At which pressure does the mean nearest-neighbour distance of CdSiN2 (R3m) come to 1.8529 Å, within 0.0020 Å? Runs with MACE-MPA-0 in MACE 0.3.16 were made to find out. Only the settings 0, 4, 8 and 16 GPa were available for the runs.

The search began at 0 GPa, which gave 1.8652 Å.

So far the value had been too high. It is known that pressure usually brings the atoms closer together. On that basis 4 GPa was chosen next, and it gave 1.8542 Å.

The value lay within the tolerance, which ended the search.